Biaxial strain in the plane normal to [001] required for a target shortest interatomic distance in Ta (bcc)

At which biaxial strain in the plane normal to [001] does the shortest interatomic distance of Ta (bcc) come to 2.888 Å, within 0.002 Å? Calculations with PBE in the unnamed code are used to answer this. No runs can be made at settings other than -3, -1.5, -0.5, 0, +0.5, +1.5, +2, +2.5 and +3 %.

The search begins at 0 %, which gives 2.876 Å. So far the result is too low. It is known that stretching a crystal usually moves its atoms apart. This points to +1.5 % as the next setting, and it gives 2.887 Å. The value falls inside the tolerance, which ends the search.